**Finding the share of N replaced by C that gives HfN (rock salt) a chosen volume per atom**

PBE calculations in GPAW are used to find the share of N replaced by C at which the volume per atom of HfN (rock salt) equals 11.948 Å³ to within 0.040 Å³. Runs are available at 0, 25, 50, 75 and 100 % and at no other settings.

A first calculation at 50 % returns 12.195 Å³. The result is too high, but a single run says nothing about which way to go. A second run at 100 % gives 12.634 Å³. From the last two results, a linear estimate places the target at roughly 22 %. The run at 25 %, the nearest available setting, yields 11.975 Å³. This is within the tolerance, so the search is complete.